Target: an electron affinity of 2.2 eV within 0.1 eV, among 11 films with (11-20) faces. Each candidate is calculated in turn with HSE06@PBE in GPAW. Structures had been relaxed with PBE before these calculations.

Earlier calculations provide the band gap of every candidate, listed below.

\begin{tabular}{lrrr}
\hline
candidate & crystal structure & film & band gap (eV) \\
\hline
B2PN(11-20) & R3m & 8.7 Å & 1.19 \\
AgSbTeSe(11-20) & P3m1 & 4.2 Å & 2.38 \\
Zn2SeS(11-20) & P3m1 & 9.9 Å & 3.12 \\
Ga2CS(11-20) & R3m & 5.3 Å & 1.27 \\
YAlO3(11-20) & R-3c & 8.0 Å & 5.51 \\
ZnBeO2(11-20) & P3m1 & 4.5 Å & 4.36 \\
GaAl3N4(11-20) & P3m1 & 4.7 Å & 2.95 \\
Li3LaSeC(11-20) & P3m1 & 10.1 Å & 1.56 \\
Li4CdP2(11-20) & R-3m & 6.6 Å & 1.54 \\
BaSrF4(11-20) & R-3m & 6.5 Å & 7.17 \\
CsNaCl2(11-20) & R-3m & 4.4 Å & 5.74 \\
\hline
\end{tabular}

In earlier results for films with (11-20) faces, the electron affinity is mostly smaller where the band gap is larger. Candidates are chosen accordingly.

For B2PN(11-20), the first candidate, the electron affinity is 4.1 eV.

The result is too high, so ZnBeO2(11-20) follows, with a larger band gap of 4.36 eV. It yields 3.2 eV.

Too high. Next is CsNaCl2(11-20), whose band gap is larger at 5.74 eV, giving 1.2 eV.

A straight line through the last two points calls for a band gap of about 5.05 eV. YAlO3(11-20), whose band gap is 5.51 eV, comes nearest and gives 2.1 eV.

The result is within the tolerance, and this crystal is the one sought.